The pressure at which GaAs (zinc blende) reaches a given volume per atom

Let us ask at what pressure the volume per atom of GaAs (zinc blende) equals 21.0 Å³, allowing a tolerance of 0.2 Å³. The answer comes from calculations with PBEsol, made in the unnamed plane-wave code. We are restricted to the settings -2, -1, 0, 0.9, 2.1, 4.5, 9, 15, 22.5 and 30 GPa, since these are the only ones for which calculations can be run.

The search starts at 0 GPa, where the calculation gives 22.6 Å³. The value so far is too high. Since pressure lowers the volume per atom, the next setting lies on the side that corrects this, and it is 15 GPa. It gives 19.4 Å³.

By a linear estimate from the two latest runs the target lies at about 7.50 GPa, so the next run is made at 9 GPa, the nearest setting available. It gives 20.4 Å³. Drawing a straight line through the last two results, we expect the target at about 5.40 GPa. The closest setting we can use is 4.5 GPa. It gives 21.4 Å³. No available setting reaches 21.0 Å³ within the tolerance. The target lies between the results for the neighbouring settings 4.5 GPa and 9 GPa, but neither result is close enough. The closer of the two is 4.5 GPa, with 21.4 Å³. A straight line between the two results reaches the target at about 6.30 GPa.